**Matching a target Debye temperature within crystals that contain tantalum**

We search 11 crystals that contain tantalum for a Debye temperature of 183.8 K, within 8.0 K, with one PET-MAD-S 1.6 calculation in UPET per candidate. The mean nearest-neighbour distance of each candidate, known from earlier calculations, is listed below.

```
candidate	structure	mean nearest-neighbour distance (Å)
TaNbP2	P-6	2.4414
K2TaSbO6	P4/mmm	2.1526
Ta4As3P	C2	2.5702
LiTa2SbN4	I-4m2	2.2020
Ta3Nb	P4/mmm	2.8699
TaNb3Si3Ge	Pm	2.6087
TaNb3W4	Cmmm	2.7508
HfTaSi	Pnma	2.6367
Ta3MoC4	Pm-3m	2.2176
TaWMo2	P2/m	2.7513
TaMo2	Fmmm	2.7211
```

Among crystals that contain tantalum, a larger mean nearest-neighbour distance has mostly gone with a lower Debye temperature in earlier results. The choice is guided by this.

For the first candidate, Ta4As3P, the Debye temperature is 366.7 K.

A larger mean nearest-neighbour distance should lower the result, so Ta3Nb (2.8699 Å) is calculated next, giving 182.2 K.

This is the crystal sought, and the search ends.